**A search among crystals that contain iron for a prescribed net spin moment per atom**

Calculations with AM05 in Quantum ESPRESSO are used to identify which of 9 crystals that contain iron has a net spin moment per atom of 1.99 μB, within 0.06 μB. The candidates are treated one at a time. The crystal structures used here had previously been relaxed with r2SCAN. The following table lists the density of states near the Fermi level of the candidates, taken from earlier calculations.

```
candidate          DOS within 0.2 eV of the Fermi level (states/eV per atom)
MnFeAs (P-62m)                                                         0.596
FeNi2Pd (R3m)                                                          1.265
Sr2FeSnO6 (Fm-3m)                                                      0.256
MnFeSb (P-62m)                                                         0.661
Fe3Co2Ni (P-3m1)                                                       1.213
Sr2ZrFeO6 (Fm-3m)                                                      0.366
MnFeBi (P-62m)                                                         0.974
FeCoPdPt (Pmmm)                                                        0.846
MnFeP (P-62m)                                                          0.682
```

Within crystals that contain iron, earlier results show a larger net spin moment per atom mostly accompanying a higher density of states near the Fermi level, which guides the selection. A first calculation for Fe3Co2Ni yields 2.11 μB. With the value too high, MnFeBi is chosen next for its lower density of states near the Fermi level of 0.974 states/eV per atom. Its result is 1.99 μB. This crystal is the one looked for, and no further candidates need to be examined.